## A target longitudinal speed of sound among crystals of three elements

Which of 11 crystals of three elements has a longitudinal speed of sound of 5.563 km/s, within 0.200 km/s? Candidates are calculated one at a time with GFN1-xTB using tblite.

Each candidate has a known mean atomic mass. These values are listed here.

```
candidate  structure  mean atomic mass (u)
Si5Ge6Sn        P3m1                 57.91
AlIn2P3        I-4m2                 58.26
GaAlAs2        I-42d                 61.64
In3AsP2        I-4m2                 80.22
Al4AsP3        Pm-3m                 34.47
ScGa3O6          R32                 35.01
SiGe4Sn5          Cm                 91.22
Si5SnC6           Cm                 27.60
Si2Ge3Sn          Cm                 65.46
Al5AsP4          I-4                 33.37
Ti4CN3         Pm-3m                 30.69
```

Candidates are chosen with one trend in mind. In earlier results for crystals of three elements, those with a higher mean atomic mass mostly show a lower longitudinal speed of sound.

1. For Si5SnC6, the first candidate, the longitudinal speed of sound is 9.505 km/s.
2. The value is too high. The next crystal, In3AsP2, has a higher mean atomic mass of 80.22 u. The result is 4.279 km/s.
3. A linear estimate from the last two results points to a mean atomic mass near 67.29 u. The closest remaining candidate is Si2Ge3Sn (65.46 u). Its result is 5.087 km/s.
4. From a straight line through the last two results, the mean atomic mass should be about 56.76 u. Si5Ge6Sn, with 57.91 u, is the nearest one left. It gives 5.384 km/s.

This crystal reaches 5.563 km/s within the tolerance. The search stops here.